## Selection among crystals of space group P2/m by transverse speed of sound

Among 11 crystals of space group P2/m, one with a transverse speed of sound of 2.48 km/s, within 0.09 km/s, is sought. Calculations use PET-OMAD-S in UPET, one candidate per run.

For each candidate, mean nearest-neighbour distance is already available from earlier calculations:

| candidate | mean nearest-neighbour distance (Å) |
|---|---|
| Ge3TeSe2 | 2.8145 |
| TaW6Mo | 2.7227 |
| BaSrBrN | 2.8411 |
| Al2CuPt | 2.6075 |
| SrCaBrN | 2.6517 |
| YIn5N6 | 2.3134 |
| TiMo7 | 2.6928 |
| Ag3PdSn4 | 2.7465 |
| Zr2HfTiN4 | 2.2029 |
| TaMo3N4 | 2.1738 |
| YSc2AlN4 | 2.2072 |

For crystals of space group P2/m, earlier results show that those with a larger mean nearest-neighbour distance mostly have a lower transverse speed of sound. The next candidate is chosen on this basis.

1. Ge3TeSe2 is calculated first. Its transverse speed of sound is 2.25 km/s.
2. The result is below the target, so the next candidate has a smaller mean nearest-neighbour distance: Ag3PdSn4, at 2.7465 Å. It gives 1.36 km/s.
3. Contrary to expectation, the result for Ag3PdSn4 moved away from the target. This shows that the mean nearest-neighbour distance does not account for everything. The search continues from here. Since the value falls short of the target, Al2CuPt is chosen next for its smaller mean nearest-neighbour distance of 2.6075 Å. Result: 2.51 km/s.

This crystal meets the target of 2.48 km/s within tolerance. The search ends after three runs.